The task is to determine the share of Si replaced by Al that brings the lattice parameter a of Si (diamond) to 5.506 Å ± 0.002 Å, by calculations with PW91 in Quantum ESPRESSO. Runs can be performed at 0, 1.85, 3.12 and 6.25 % and at no other settings.

The search begins at 0 %, which gives 5.474 Å.

A value too low at the extreme setting leaves settings on one side only. Of these, 1.85 % comes next. Its result is 5.484 Å.

A linear estimate from the last two results puts the target near 5.9 %. The closest setting available, 6.25 %, gives 5.505 Å.

This is within the tolerance, and the search ends.